Here the question is at which pressure the change in volume per atom of SiGeO4 (Cmmm) comes to -0.89 % (within 0.10 %). Calculations with SevenNet-l3i5 in SevenNet provide the answer. Runs are available at 2, 4, 6 and 8 GPa and at no other settings.

Beginning at 6 GPa, we find -2.35 %. This is too low, and a single run does not tell us which way to go, so we made a second run at 2 GPa. It gives -0.83 %. This is close enough to -0.89 % to satisfy the tolerance, and the search stops at this point. If we interpolate between the calculated points, a value of exactly -0.89 % corresponds to about 2.16 GPa.